I looked for a crystal among 10 crystals of space group P-31m with a minimum optical phonon frequency of 57.2 cm⁻¹, give or take 0.9 cm⁻¹. Each candidate was calculated in turn with PBE+D3(BJ) in VASP. Earlier calculations already give the volume per atom for all candidates. Here they are:

| candidate | volume per atom (Å³) |
|---|---|
| ZrHf2Se6 | 24.25 |
| SbI3 | 40.52 |
| BiBr3 | 35.31 |
| AsI3 | 36.62 |
| GeSn2Se6 | 24.64 |
| Pt2SnS6 | 20.19 |
| ScI3 | 36.95 |
| BiI3 | 42.29 |
| BiCl3 | 31.26 |
| YI3 | 41.22 |

I chose the next candidate using a trend from earlier results for crystals of space group P-31m: where the volume per atom is larger, the minimum optical phonon frequency is mostly lower. The first candidate is BiBr3, and its minimum optical phonon frequency comes out as 34.9 cm⁻¹. Since the result is below the target, I picked GeSn2Se6, with a smaller volume per atom of 24.64 Å³. Its result is 48.8 cm⁻¹. That is too low, so next is a crystal with a smaller volume per atom: Pt2SnS6, with 20.19 Å³. It gives 82.2 cm⁻¹. By a straight line through the two latest results, the target lies near a volume per atom of 23.52 Å³. So next is ZrHf2Se6, at 24.25 Å³: 57.7 cm⁻¹. That is close enough to 57.2 cm⁻¹, so the search ends with this crystal.